**A wanted formation energy among crystals of space group R3m: search notes**

Question: which of the 9 crystals of space group R3m has a formation energy of −0.49 eV/atom, within 0.06 eV/atom? I calculate the formation energy with PBEsol in the unnamed plane-wave code, one candidate at a time. The volume per atom of every candidate is known from earlier calculations. I list them here.

```
candidate,volume per atom (Å³)
Zn4Se3O,19.6
Ga4SbAsP2,22.7
ScInCdO4,13.6
RbBrO3,17.8
Ti2CoCuSb2,17.1
Hf6NbC4N3,11.8
GaInSbN,21.4
In4SbAs2P,29.0
Ge5Pb3,27.8
```

In earlier results for crystals of space group R3m, volumes per atom and formation energies mostly rise together, a larger volume per atom with a higher formation energy. That guides which candidate I try.

I start with RbBrO3: −0.75 eV/atom. Too low, so next a crystal with a larger volume per atom: Zn4Se3O, at 19.6 Å³. It gives −0.72 eV/atom. Too low. I switch to a larger volume per atom, choosing GaInSbN at 21.4 Å³: 0.11 eV/atom. No match found. I made three runs in total. The data so far and the search rule suggest the crystal should have a volume per atom from 19.6 Å³ to 21.4 Å³, but every candidate left untried falls outside that range. The closest was Zn4Se3O (−0.72 eV/atom).